# Tuning the in-plane stress of SrAuBi (P6_3/mmc) by varying the biaxial strain in the (10-10) plane

At what biaxial strain in the (10-10) plane does the in-plane stress of SrAuBi (P6_3/mmc) reach -0.666 GPa, to within 0.070 GPa? We answer this with calculations using PBE in GPAW. Calculations are possible at -1, -0.5, +0.5 and +1 %, but not at any setting in between.

Starting at +1 %, we obtain 0.647 GPa. Our value is too high. It is known that more stretching needs more tensile stress, so the search continues with +0.5 %. This gives 0.330 GPa. A linear estimate from the last two runs puts the target at about -1.07 %. The nearest setting we can use is -1 %, giving -0.700 GPa. As this falls within the tolerance, we stop the search, having made three runs in total.